## Pressure as a control on the lattice parameter b of HfGeO3 (Amm2)

The aim here is to find the pressure at which HfGeO3 (Amm2) attains a lattice parameter b of 5.733 Å, to within 0.002 Å. The lattice parameter b is computed with PBE in VASP. It should be kept in mind that the calculations were restricted to 0, 3, 6 and 9 GPa.

The search opens with a run at 0 GPa, which gives 5.781 Å. The current value is too high, and the physics offers a clear guide here: pressure usually shortens the lattice parameters. Following this, the search turns to 3 GPa, where the value is 5.759 Å. The last two runs, joined by a straight line, point to roughly 6.5 GPa. At 6 GPa, the closest setting available, the value is 5.743 Å. Fitting a straight line to the last two results gives an estimate of about 7.9 GPa. The nearest available choice is 9 GPa, where the calculation returns 5.732 Å. That result is close enough to the target, so no further runs are needed. In total the search took four runs.